This section describes a search among 12 crystals that contain calcium for a bulk modulus of 109.9 GPa, allowing 5.0 GPa. Candidates are calculated one at a time with SevenNet-0 in SevenNet.

For each candidate, the volume per atom is already known from earlier calculations, and we list it below.

| candidate | structure | volume per atom (Å³) |
|---|---|---|
| Ca2Eu2As2O | I4/mmm | 24.04 |
| CaYbMg4Bi4 | C2/m | 30.81 |
| CaTiO2F2 | R3m | 11.52 |
| CaLaAlO4 | I4mm | 12.32 |
| Ba2SrCaAg4Bi4 | C2/m | 31.62 |
| SrCa6Pb | P4/mmm | 39.06 |
| Ca2CuWO6 | Fm-3m | 12.35 |
| NaCaO2 | P4/mmm | 13.97 |
| Ca4As2S | P3m1 | 36.73 |
| CaZn5O6 | R3 | 13.14 |
| Ca3CdCu2O6 | P2/m | 12.91 |
| CaRuO3 | Cmcm | 11.51 |

Among crystals that contain calcium, a larger volume per atom mostly goes with a lower bulk modulus, as earlier results show. This tells us which candidates to try first.

Our first calculation is for CaRuO3, and the result is 143.2 GPa. Since the value is too high, we choose NaCaO2, which has a larger volume per atom of 13.97 Å³. The calculation yields 71.7 GPa. A linear estimate based on the last two points places the target at a volume per atom of roughly 12.66 Å³. We therefore calculate Ca3CdCu2O6, whose volume per atom of 12.91 Å³ is closest, and obtain 105.9 GPa. This crystal therefore meets the target of 109.9 GPa within the tolerance, and the search ends after three runs.